### Searching films that contain tungsten for a given surface energy

Which of 10 films that contain tungsten has a surface energy of 1.88 J/m², within 0.09 J/m²? The surface energy is calculated with LDA in VASP 6.6.1, one candidate at a time.

The mean nearest-neighbour distance of the candidates, from earlier calculations, is as follows.

| candidate | crystal structure | film | mean nearest-neighbour distance (Å) |
|---|---|---|---|
| AgW2(001) | Fmmm | 13.9 Å | 2.671 |
| Al2W(100) | Cmmm | 5.5 Å | 2.656 |
| W2MoSi6(001) | C222 | 13.1 Å | 2.494 |
| NbWO4(100) | Cmmm | 3.5 Å | 1.937 |
| WMoSi4(100) | C2/m | 7.8 Å | 2.518 |
| W2Mo(110) | Cmme | 6.4 Å | 2.592 |
| NbW2CN2(11-20) | P-6m2 | 8.7 Å | 2.107 |
| NbW(010) | Cmmm | 6.7 Å | 2.720 |
| TaW5(100) | P2/m | 10.9 Å | 2.616 |
| W2MoSi5Ge(010) | Fmm2 | 6.8 Å | 2.521 |

Earlier results for films that contain tungsten show that those with a larger mean nearest-neighbour distance mostly have a higher surface energy. This guides the choice. We begin with AgW2(001). Its surface energy comes out as 4.15 J/m². Too high. A smaller mean nearest-neighbour distance should help, so the next candidate is NbW2CN2(11-20), with a mean nearest-neighbour distance of 2.107 Å. It gives 3.40 J/m². The value exceeds the target, which points to a crystal with a smaller mean nearest-neighbour distance. NbWO4(100) has 1.937 Å, and its calculation gives 1.72 J/m². We can now state the result of the search. Based on what has been computed and on the rule that directed the choices, the mean nearest-neighbour distance we are looking for lies between 1.937 Å and 2.107 Å. No untried candidate falls within these limits. The closest result remains that of NbWO4(100), at 1.72 J/m².